Which of the crystals of space group P-6m2 that contain nitrogen has the wanted Grüneisen parameter

Among 10 crystals of space group P-6m2 that contain nitrogen, I searched for a Grüneisen parameter of 1.715 within 0.009, running PBEsol in VASP for one candidate at a time. For reference, here is the Debye temperature of every candidate, taken from earlier calculations:

```
candidate  elastic Debye temperature (K)
Ta2VN3                               685
Ta2NbN3                              657
Ta2MoN3                              597
TiWN2                                724
NbVN2                                874
VWN2                                 713
ZrTiN2                               721
TiNbN2                               796
TiMoN2                               859
ZrHfN2                               574
```

Among crystals of space group P-6m2 that contain nitrogen, a higher Debye temperature has mostly gone with a smaller Grüneisen parameter in earlier results, so the search uses that.

Ta2VN3 first: 1.556.

The result is too low. ZrHfN2, whose Debye temperature is 574 K and so lower, gives 1.713.

This crystal meets the target within the tolerance. Total: two runs.